We want the strain along [010] under uniaxial stress at which SnSiO4 (Cc) has a volume per atom of 16.361 Å³. A deviation of up to 0.030 Å³ is acceptable. The calculations use MACE-MPA-0+D3(BJ) in MACE 0.3.16. Runs are available only at -1.2, 0, +1.2 and +2.4 %.

We begin at 0 %. The result is 16.194 Å³. So far the value is too low. We know that stretching a crystal usually gives it more volume. The search therefore moves to +1.2 %. The result is 16.376 Å³. The result is close enough to 16.361 Å³. The search is complete after two runs. An interpolation between runs places exactly 16.361 Å³ at about +1.10 %.